Search over biaxial strain in the (0001) plane for a target density of AlGa2As2N (P3m1)

At which biaxial strain in the (0001) plane does AlGa2As2N (P3m1) reach a density of 4.844 g/cm³, within 0.010 g/cm³? This is determined by calculations with PET-OMAD-S in UPET. The data set contains runs at -1.5, -0.75, 0, +0.75 and +1.5 % and at no other settings.

At 0 %, the first calculation yields 4.907 g/cm³.

Value so far: too high. Physically, stretching a crystal usually lowers its density. The search therefore moves to +1.5 %, with the result 4.796 g/cm³.

The last two runs, joined by a straight line, give an estimate of +0.85 %. At +0.75 %, the nearest setting available, the result is 4.850 g/cm³.

This is within the tolerance, and the search ends.